Crystals that contain copper: selection by shear modulus

Among 15 crystals that contain copper, a crystal with a shear modulus of 27.5 GPa, to within 2.0 GPa, was sought. Candidates were calculated one after another with PET-OMat-S, using UPET 0.3.1. Previously calculated values of the volume per atom for the candidates were as follows.

```
candidate    structure  volume per atom (Å³)
Ni4CuAgSb2          Pm                  14.4
AlGaCu            R-3m                  16.2
Al6CuIrMo         I4mm                  17.3
Cu2WSnO6           R-3                  11.4
Ti3Ga2Cu3B        Amm2                  13.8
AlCo3Cu           P2/m                  11.6
Fe2Cu2SbAs        P4mm                  14.9
Cu3Pt7              C2                  14.7
CuIr           WC type                  13.5
NiCuRu            P3m1                  12.3
TiTaCu2           Pmmm                  14.7
AlCu3            Fm-3m                  12.4
Fe2CoCu           Pmmm                  11.4
MnFeNi3Cu3       P-4m2                  11.6
Mn3Cu2PtSb3       P3m1                  19.5
```

Earlier work on crystals that contain copper had shown a general tendency for a larger volume per atom to accompany a lower shear modulus, and the search followed this tendency.

The search began with MnFeNi3Cu3, which gave a shear modulus of 62.9 GPa.

As the value exceeded the target, the next candidate was Fe2Cu2SbAs, whose volume per atom was larger at 14.9 Å³. The result was 38.3 GPa.

A linear estimate based on the last two results gave a volume per atom of about 16.3 Å³. The candidate AlGaCu, with 16.2 Å³, was closest and resulted in 28.2 GPa.

This result identified the crystal that had been sought, after three runs.